The question considered here is which of 10 crystals that contain tin has a mean nearest-neighbour distance of 2.65 Å, within 0.03 Å. The mean nearest-neighbour distance is calculated for one candidate at a time with PET-OMAD-S in UPET.

The candidates, together with their known mean atomic mass, are as follows:

| candidate | structure | mean atomic mass (u) |
|---|---|---|
| Si4GeSnC4 | Cm | 35 |
| CuAgPdSn | R3m | 99 |
| HfNi4Sn | F-43m | 89 |
| Si2Ge3Sn | Pmn2_1 | 65 |
| WSnTeSe3 | C2/m | 111 |
| Sn2Se3S | Fmm2 | 84 |
| Ge3Sn | P3m1 | 84 |
| Cd2GeSnO6 | R3 | 51 |
| Pd2GeSn | Pmn2_1 | 101 |
| SrSnP | P4/nmm | 79 |

Within crystals that contain tin, earlier calculations show that a larger mean nearest-neighbour distance mostly accompanies a higher mean atomic mass. Candidates are chosen with this in mind. Sn2Se3S is calculated first and gives 2.56 Å. Being too low, this result points to a crystal with a higher mean atomic mass. The choice falls on HfNi4Sn (89 u), which yields 2.55 Å. The result for HfNi4Sn moved away from the target, contrary to the rule of thumb. The mean atomic mass is therefore not the only factor, and the search continues. As the result falls short of the target, the next candidate should have a higher mean atomic mass. CuAgPdSn, with 99 u, gives 2.65 Å. Its value lies within the tolerance, and this crystal is accordingly the one that was sought. The search required three runs.